I look among 9 crystals of space group Cmcm that contain nitrogen for one with an effective electron mass of 0.53 mₑ, to within 0.01 mₑ. Each candidate is calculated in turn with PBEsol in VASP 6.6.1.

For each candidate the band gap is already known from earlier calculations, as follows.

| candidate | band gap (eV) |
|---|---|
| Ta3N5 | 1.119 |
| YSc2In2N5 | 0.478 |
| Sc2InN3 | 1.268 |
| Mg3VN3 | 0.510 |
| YSc3InN5 | 0.332 |
| Sb3N5 | 0.311 |
| Hf3N2O3 | 3.248 |
| SrCaZnN2 | 0.842 |
| Nb3N5 | 0.698 |

I go by a trend from earlier results for crystals of space group Cmcm that contain nitrogen: the ones with a larger band gap mostly also have a larger effective electron mass.

1. I begin with YSc2In2N5 and get 0.25 mₑ.
2. Too low. I switch to a larger band gap, choosing Sc2InN3 at 1.268 eV: 0.53 mₑ.

That is within tolerance: Sc2InN3 gives 0.53 mₑ. Total: two runs.